The question considered here is which of 13 crystals of three elements reaches an effective electron mass of 0.292 mₑ to within 0.030 mₑ. Calculations in GPAW 26.7.0 with PBEsol+D3 address it, candidate by candidate. Prior to these calculations, the crystal structures were relaxed with PBE+D3(BJ). Previous calculations have established the minimum direct gap of each candidate. The table below presents these values.

| candidate | minimum direct gap (eV) |
|---|---|
| GaInS2 (R3m) | 0.837 |
| LiAuI4 (P2_1/c) | 0.499 |
| ZnI2O6 (P3) | 2.863 |
| SnPbI4 (P2/m) | 1.780 |
| As4P3Cl3 (Pc) | 0.682 |
| BiSbI6 (R3) | 2.101 |
| Al8Se5S3 (P3m1) | 2.136 |
| AlBN2 (P-3m1) | 2.136 |
| Al4Se3S (P3m1) | 2.077 |
| In2SeS (P-6m2) | 0.343 |
| ZnSnO2 (P4mm) | 1.746 |
| As4P3Br3 (Cm) | 0.368 |
| Al2SeS (P-6m2) | 2.241 |

For crystals of three elements, previous results suggest that the minimum direct gap and the effective electron mass tend to rise together: those with a larger minimum direct gap mostly have a larger effective electron mass. This serves as a guide in the present search.

1. The calculation for As4P3Cl3, taken first, gives 0.524 mₑ.
2. The result is above the target, which points to a crystal with a smaller minimum direct gap. For In2SeS, with a minimum direct gap of 0.343 eV, the value obtained is 0.082 mₑ.
3. Linear estimation from the two latest results indicates a minimum direct gap of about 0.504 eV. Of those remaining, LiAuI4 (0.499 eV) is the nearest, and it gives 0.636 mₑ.
4. The straight line defined by the last two results reaches the target at a minimum direct gap of approximately 0.402 eV. The next calculation is therefore made for As4P3Br3, whose minimum direct gap of 0.368 eV is closest, and gives 0.275 mₑ.

With this result, the crystal sought has been found, the target of 0.292 mₑ having been met after four runs.